# Tuning the formation energy of Ga6As3P2N (Cm) by share of Ga replaced by Al

The aim was to find the share of Ga replaced by Al that brings the formation energy of Ga6As3P2N (Cm) to -0.581 eV/atom, within 0.010 eV/atom. I calculated it with r2SCAN in the unnamed plane-wave code. Calculations are possible at 0, 16.7, 66.7, 83.3 and 100 % only, and at no other setting.

I started at 100 %, which gives -0.659 eV/atom.

At the extreme setting used first, the result was too low. I therefore turned to the remaining side and ran 66.7 %, which gives -0.551 eV/atom.

A straight line through the last two runs reaches the target at about 76 %. The nearest setting available is 83.3 %, which gives -0.585 eV/atom.

That result lies close enough to the target of -0.581 eV/atom, and the search stops after three runs.